Goal: among 15 point defects in crystals that contain sulfur, find one whose change in volume per atom is −1.0 % within 0.2 %. Method: PBE+D3(BJ) calculations in VASP 6.6.1, one candidate after another.

Before choosing, we collect what is already known. Earlier calculations provide the distance to the site's neighbours for each candidate:

```
candidate  crystal structure                                                                defect  mean distance to neighbours (Å)
Pt2TeSeS2                 Pm                                            Br-doped, cell of 24 atoms                            2.673
BiSCl                   Pnma                                            As-doped, cell of 24 atoms                            2.813
ZrTiS4                 P-3m1                                             V-doped, cell of 24 atoms                            2.404
ZrTiSeS3                P3m1                                             P-doped, cell of 24 atoms                            2.430
HfSnSe3S                P3m1                                             N-doped, cell of 24 atoms                            2.184
W3MoSe2S6                 Pm                                             P-doped, cell of 24 atoms                            2.423
NbWSeS3                 P3m1                                                              8.33% Br                            2.597
In4Se3S                 P3m1                                            Ga-doped, cell of 32 atoms                            2.536
TiSnTe2S2               P3m1                                            Cl-doped, cell of 24 atoms                            2.810
HfSeS                   P3m1  Bi-doped, +1.5% biaxial strain in the (0001) plane, cell of 27 atoms                            2.956
TiMoSe2S2               P3m1                                            Sb-doped, cell of 24 atoms                            2.652
SnS2               CdI2 type  Bi-doped, −2.4% biaxial strain in the (0001) plane, cell of 27 atoms                            2.679
PtSnSeS3                  Pm                                            Ti-doped, cell of 24 atoms                            2.489
Ga2SeS                   R3m                                                              12.5% Cd                            2.536
Pt2TeSe2S               P3m1                                            Cl-doped, cell of 24 atoms                            2.652
```

To decide which candidate to try, we use what is known about point defects in crystals that contain sulfur. Earlier results show that those with a larger distance to the site's neighbours mostly have a larger change in volume per atom.

Candidate 1 is Br-doped Pt2TeSeS2, with a calculated change in volume per atom of 0.2 %. The value exceeds the target, so a crystal with a smaller distance to the site's neighbours comes next. For Ga2SeS with 12.5% Cd, with 2.536 Å, the result is 1.1 %. The result for Ga2SeS with 12.5% Cd moved away from the target, against the rule of thumb. So the distance to the site's neighbours does not decide everything. The search continues. To lower the result, we choose a smaller distance to the site's neighbours. The candidate N-doped HfSnSe3S (2.184 Å) gives −3.3 %. Linear estimate from the last two results: distance to the site's neighbours about 2.368 Å. The nearest remaining candidate, V-doped ZrTiS4 at 2.404 Å, gives −1.4 %. From the last two results, a straight line points to a distance to the site's neighbours near 2.450 Å. P-doped ZrTiSeS3 is nearest among those left, with 2.430 Å, and gives −1.1 %. This matches the target of −1.0 % within the tolerance, so this crystal is the one we are looking for.